Runs with PET-MAD-S 1.6 in UPET determine at which strain along [0001] under uniaxial stress the mean nearest-neighbour distance of TiMoC2 (R-3m) comes to 2.1677 Å, within 0.0008 Å. The settings open to calculation are -1.2, 0, +1.2 and +2.4 %, and no others.

The first run, at 0 %, gives 2.1620 Å. The current value is too low. It is known that stretching a crystal usually moves its atoms apart. The next setting is therefore +2.4 %, giving 2.1699 Å.

Taking the last two runs as a straight line, the target falls at about +1.7 %. The closest setting available, +1.2 %, yields 2.1657 Å. Between the neighbouring settings +1.2 % and +2.4 % the result passes 2.1677 Å without either coming within the tolerance. The nearest result is 2.1657 Å, for +1.2 %. A straight line between the two gives the target at about +1.8 %.

The table below gives every run in order of execution.

| strain (%) | mean nearest-neighbour distance (Å) |
|---|---|
| 0 | 2.1620 |
| 2.4 | 2.1699 |
| 1.2 | 2.1657 |